**Setting the energy above the bulk of InS (C2/m) through the number of layers**

The goal is an energy above the bulk of 0.561 J/m² for InS (C2/m), within 0.004 J/m². We look for the number of layers that gives it. The runs use PBE+D3(BJ) in the unnamed code. The catch is that runs exist for 1, 2, 3 and 5 layers and for nothing in between.

First try: 5 layers. That gives 0.588 J/m².

With the extreme setting yielding an excessive value in the first run, the remaining candidates all lie on a single side. The subsequent calculation at 3 layers returns 0.577 J/m².

That step went the right way, but not far enough. So we go further, to 2 layers. It gives 0.559 J/m².

That result falls inside the tolerance. The search ends here, with three runs in total.

Below is the full list of runs. Each row is one run, in the order it was made.

```
layers  energy above the bulk (J/m²)
5                              0.588
3                              0.577
2                              0.559
```